We want the biaxial strain in the (001) plane at which Al2CoAg (P4/mmm) has a density of states near the Fermi level of 0.455 states/eV per atom, within 0.005 states/eV per atom. The calculations for this are done with PBEsol in FLEUR. Only the settings -3.6, -2.4, -1.2 and 0 % can be used for the runs, so we have to pick from this list.

Our first run is at 0 %. It gives 0.362 states/eV per atom. Here is what we know so far: the first run used the end of the range, and its value is too low. The remaining settings all lie on one side of it. Trying -1.2 % next, we get 0.381 states/eV per atom. Since the last step helped but fell short, the next run goes further, to -2.4 %. It gives 0.414 states/eV per atom. If we draw a straight line through the last two results, it hits the target at about -3.9 %. We run the nearest available setting, -3.6 %, and get 0.458 states/eV per atom. This falls within the tolerance, so the search is finished.